We ask at which biaxial strain in the (100) plane the volume per atom of Sb2Te3 (Pnma) reaches 31.90 Å³ within 0.05 Å³, and answer this with PBE+D3(BJ) calculations in VASP. We compute this quantity only at 0, +1, +2 and +3 %.

A first calculation at 0 % gives 31.65 Å³. Because stretching a crystal usually gives it more volume and the present value is too low, we choose +1 % as the next setting. It gives 31.93 Å³. The result meets the tolerance, and no further runs are needed. An interpolation between the calculated points reaches 31.90 Å³ exactly at about +0.89 %.